The goal is to find which of 8 crystals that contain nitrogen has a volume per atom of 11.423 Å³, within 0.400 Å³. The volume per atom is calculated with MACE-MPA-0+D3(BJ) in MACE 0.3.16, one candidate at a time. The mean atomic mass is already known for every candidate. It is listed in the table below.

| candidate | structure | mean atomic mass (u) |
|---|---|---|
| AlN | wurtzite | 20.49 |
| ZrIN | R-3m | 77.38 |
| H4CSN2 | Pmc2_1 | 9.51 |
| ZrHf2TiBr4N4 | Fmm2 | 72.64 |
| TaNb3N4O4 | Cm | 48.31 |
| AlGa2P2N | P3m1 | 40.40 |
| ScAlInN3 | P3m1 | 38.13 |
| Zr3Si3N8 | P-6 | 33.57 |

The choice of candidate follows earlier results. For crystals that contain nitrogen, the mean atomic mass and the volume per atom mostly rise together.

First, ZrIN is calculated. The result is 20.844 Å³. The value lies above the target. A crystal with a lower mean atomic mass is therefore next. This is Zr3Si3N8, at 33.57 u. The result is 13.130 Å³. The last two results define a straight line. On this line, the target lies at a mean atomic mass of about 23.88 u. The next candidate is AlN, with 20.49 u. It gives 10.419 Å³. After three runs, no matching crystal was found. The search rule and the earlier results set the expected mean atomic mass between 20.49 u and 33.57 u. However, no untried candidate has a mean atomic mass in this interval. The nearest result belongs to AlN, with a value of 10.419 Å³.